Crystals of space group I4mm that contain oxygen: search for a crystal with the required density

Among 12 crystals of space group I4mm that contain oxygen, a crystal with a density of 6.92 g/cm³ (tolerance 0.10 g/cm³) was sought. Each candidate was calculated in turn with PBEsol in GPAW 26.7.0. Known values of the mean atomic mass for the candidates are tabulated below.

| candidate | mean atomic mass (u) |
|---|---|
| NbMoO5 | 38 |
| CaMgSnO4 | 35 |
| BaSrRhO4 | 56 |
| BaBiBrO2 | 92 |
| ReW3O12 | 58 |
| WSnO5 | 55 |
| ZrHfPb2O6 | 78 |
| BaSrTi2O6 | 42 |
| CaMgCrO4 | 26 |
| TaSbO5 | 55 |
| NaLaTiO4 | 39 |
| ZrMoO5 | 38 |

For crystals of space group I4mm that contain oxygen, earlier results indicated that the density was mostly higher where the mean atomic mass was higher. The search made use of this.

A first calculation for WSnO5 returned 4.90 g/cm³. The value was below the target. BaBiBrO2 followed, with a higher mean atomic mass of 92 u, and yielded 6.87 g/cm³. This crystal matched the requirement, and the search ended after two runs.